At which biaxial strain in the (100) plane does the strain normal to the plane of Li2TaNbO6 (Amm2) reach -0.7 %, within 0.1 %? Calculations with PBEsol in VASP are used to find out. For this, the options are -1.5, -0.75, +0.75 and +1.5 %, with nothing outside that list.

The search opens with a run at -1.5 %. The result is 0.8 %.

The value so far is too high. Since a crystal that is stretched in a plane usually gets thinner across it, the next run uses +0.75 %, which gives -0.4 %.

The last two runs, joined by a straight line, suggest about +1.31 %. At +1.5 %, the nearest setting on offer, the result is -0.7 %.

That is within tolerance of the target, so the search stops here after three runs.